Sought: a crystal among 13 crystals that contain phosphorus whose band gap is 4.80 eV, within 0.20 eV. The band gap is obtained with HSE06 in VASP, for one candidate at a time. Prior to these calculations, all structures were relaxed with PBEsol. For all candidates, the mean atomic mass is known beforehand. The values are listed below.

```
candidate,mean atomic mass (u)
Cs4P3Cl3 (Cm),73
W3P2N (R32),105
Al3SbAsP (Imm2),51
Ga3SbP2 (I-4m2),65
Al2SbAsP2 (P3m1),52
Al5As2P3 (R3m),38
KCrP2O7 (C2),24
AlSbAsP (Pmm2),64
InP (rock salt),73
Al6AsP5 (Pm),33
GaAlP2 (Cm),40
Al3In3SbAs3P2 (P31m),69
LuPO4 (I4_1/amd),45
```

Earlier results for crystals that contain phosphorus show that those with a higher mean atomic mass mostly have a smaller band gap. This was used to guide the choice of candidates.

The first candidate is Cs4P3Cl3, and its band gap comes out as 1.29 eV.

With the result too low, GaAlP2 is taken next, as its mean atomic mass of 40 u is lower. It gives 2.28 eV.

The last value lies below the target. Moving to a lower mean atomic mass, KCrP2O7 (24 u) is calculated, and 4.91 eV is obtained.

The target 4.80 eV is thereby met, so this crystal was taken as the one looked for.